8 crystals that contain hafnium. Looking for a band gap of 2.21 eV (within 0.06 eV). One calculation per candidate, PBEsol+U in Quantum ESPRESSO 7.5. Before these runs, all structures were relaxed with r2SCAN. Table of candidates with their known mean atomic mass:

<table>
<tr><th>candidate</th><th>mean atomic mass (u)</th></tr>
<tr><td>Ba2HfTiO6 (Fm-3m)</td><td>60</td></tr>
<tr><td>Sr2HfTiO6 (I4/m)</td><td>50</td></tr>
<tr><td>HfTiO4 (Pmmm)</td><td>48</td></tr>
<tr><td>Ba4Zr2HfTiO12 (I4mm)</td><td>58</td></tr>
<tr><td>HfZnO3 (R-3)</td><td>58</td></tr>
<tr><td>MgHfO3 (P4mm)</td><td>50</td></tr>
<tr><td>ZrHfTi2O8 (Pmmm)</td><td>41</td></tr>
<tr><td>BaCaHf2O6 (Amm2)</td><td>63</td></tr>
</table>

Among crystals that contain hafnium, earlier results link a higher mean atomic mass to a larger band gap in most cases. The choice follows this.

First calculation, Ba2HfTiO6: 2.61 eV.

Too high. Next comes HfZnO3, whose mean atomic mass is lower at 58 u. Its result is 4.08 eV.

HfZnO3 breaks the trend. Cannot rely on mean atomic mass alone. Search goes on. Over target, so lower mean atomic mass next. Candidate ZrHfTi2O8, mean atomic mass 41 u. Result: 2.18 eV.

This is the one. We stop here.